We seek the pressure at which AlCuPtRh (F-43m) attains a density of 11.87 g/cm³ to within 0.02 g/cm³, determining it through PBEsol calculations in GPAW 26.7.0. Only the settings 0, 3, 6 and 9 GPa are accessible to the calculations, which restricts the comparison to these points.

The search begins at 0 GPa, where the result is 11.70 g/cm³.

The result so far was too low, and since pressure raises the density, the next run used 3 GPa, which gave 11.87 g/cm³. The run at 3 GPa, giving 11.87 g/cm³, satisfies the target, and the search ends after two runs.